Searching films that contain oxygen for a wanted electron affinity

The task is to find, among 11 films that contain oxygen, a crystal with an electron affinity of 4.4 eV within 0.2 eV. We calculate one candidate after another with PBE, using SIESTA 5.4.2. For the geometry, we rely on a prior relaxation with PBEsol.

Each candidate's band gap is known from earlier calculations. The values are as follows.

| candidate | crystal structure | film | band gap (eV) |
|---|---|---|---|
| ZnSnO3(001) | C2/m | 15.1 Å | 1.753 |
| Y2O3(100) | C2/m | 4.5 Å | 3.482 |
| Au2O3(010) | Fdd2 | 9.6 Å | 0.192 |
| LuTaO4(010) | P2/c | 5.4 Å | 4.643 |
| Al2O3(001) | C2/m | 10.9 Å | 2.829 |
| MgTa2O6(001) | P4_2/mnm | 4.6 Å | 1.597 |
| ZnBe3O4(110) | Amm2 | 3.9 Å | 3.624 |
| LaClO(100) | P4/nmm | 6.1 Å | 4.013 |
| SrZrO3(001) | Pnma | 8.6 Å | 3.535 |
| BiVO4(001) | I4_1/a | 8.7 Å | 1.974 |
| AlGaO3(001) | C2/m | 5.6 Å | 2.135 |

Among films that contain oxygen, a larger band gap mostly goes with a smaller electron affinity, according to earlier results. This guides which candidate I pick next.

The search opens with BiVO4(001), which gives 5.0 eV. Since the last value is too high, the next candidate is AlGaO3(001), with a larger band gap of 2.135 eV. We obtain 4.5 eV. That is close enough to 4.4 eV, and the search ends with this crystal.